Here the goal is a shortest interatomic distance of 2.615 Å for MoSi2 (I4/mmm), to within 0.006 Å, by adjusting the isotropic strain. I did the calculations with PBE in the unnamed code. I can only run the calculations at -5.83, -4.7, -3.12, -0.81, 0 and +0.82 %, so the answer has to come from one of those settings.

At 0 % the first calculation gives 2.596 Å.

The result so far is too low, and stretching the lattice lengthens the bonds. That points to +0.82 %, and the run there gave 2.612 Å. That falls inside the tolerance, and the search took two runs in total.